Calculations with r2SCAN+D3(BJ)-ATM in the unnamed plane-wave code are used to locate the share of Hf replaced by Zr at which the electronic permittivity of HfO2 (Pca2_1) reaches 4.80 to within 0.02. Prior to these calculations, the structures were relaxed with r2SCAN. Runs are limited to 0, 25, 50, 75 and 100 %, and no intermediate settings are available.

The initial calculation at 0 % yields 4.70. A value that is too low at the outermost setting leaves only one direction for the search. The next run therefore used 50 %, and the value obtained was 4.87. A linear estimate from the last two results places the target near 29 %. We therefore run at 25 %, the closest available setting, and obtain 4.79. With this, the target of 4.80 is met within the tolerance, and the search stops here.